Which of 8 crystals of space group Cmc2_1 has a band gap of 2.7 eV, within 0.1 eV? To answer this, the band gap is calculated for one candidate at a time with HSE06 in the unnamed plane-wave code. The structures used had previously been relaxed with PBEsol. The mean atomic mass of each candidate is already known and is listed below.

```
candidate  mean atomic mass (u)
MnS                          43
MnTe                         91
LaSbO4                       54
LaTaO4                       64
MnSe                         67
Hf2GeN2O3                    63
Si2SnC3                      35
Si2N2O                       20
```

Earlier results for crystals of space group Cmc2_1 show that those with a higher mean atomic mass mostly have a smaller band gap. This trend, which holds for crystals of space group Cmc2_1, guides the choice of candidates.

For Si2N2O, the first candidate, the band gap comes out at 6.5 eV. The value is too high. A crystal with a higher mean atomic mass is taken next, MnTe (91 u), and gives 2.8 eV. The crystal sought has therefore been found, after two runs.